## Mg6Sb3As (R-3m): finding the pressure that gives a chosen volume per atom

Which pressure brings the volume per atom of Mg6Sb3As (R-3m) to 26.2 Å³, within 0.1 Å³? Calculations with PBEsol, carried out in VASP 6.6.1, settle this. The settings open to calculation are 0, 1, 2, 3 and 4 GPa.

A first calculation at 0 GPa gives 27.3 Å³. At this stage the value is too high. Because pressure lowers the volume per atom, the search moves to 1 GPa. The result is 26.7 Å³.

By a linear estimate, the target lies at about 1.8 GPa. The closest setting we can use is 2 GPa, which gives 26.2 Å³. This value is close enough to the target of 26.2 Å³. No further run is needed.